Tuning the density of NaYCo4O8 (F-43m) by biaxial strain in the (001) plane

At which biaxial strain in the (001) plane does the density of NaYCo4O8 (F-43m) reach 5.331 g/cm³, within 0.005 g/cm³? We answered this with calculations using PET-OMat-S in UPET. Calculations are available only at -3, -2, -1 and 0 %, so the answer is limited to these settings.

At 0 %, the starting point, the result is 5.269 g/cm³.

It is known that stretching a crystal usually lowers its density. As the value so far is too low, the search turned to −2 %, where the result was 5.331 g/cm³. With 5.331 g/cm³ at −2 %, the target of 5.331 g/cm³ is met, and the search ends after two runs.